It was to be determined at which biaxial strain in the (001) plane the volume per atom of NbP (I4_1md) comes to 15.68 Å³ within 0.02 Å³. Calculations were performed with GPAW 26.7.0 at the PBEsol level. No runs can be carried out except at -0.8, 0, +0.8 and +1.6 %.

The search was started at +1.6 %. The result was 15.82 Å³. A value that is too high has been obtained up to this point. Since stretching a crystal usually gives it more volume, the setting 0 % is selected next, and the result is 15.54 Å³. The last two results, joined by a straight line, place the target at about +0.80 %. At +0.8 %, the nearest setting available, 15.69 Å³ was obtained. The search was concluded at +0.8 %, where 15.69 Å³ meets the target of 15.68 Å³. Altogether, three runs were needed.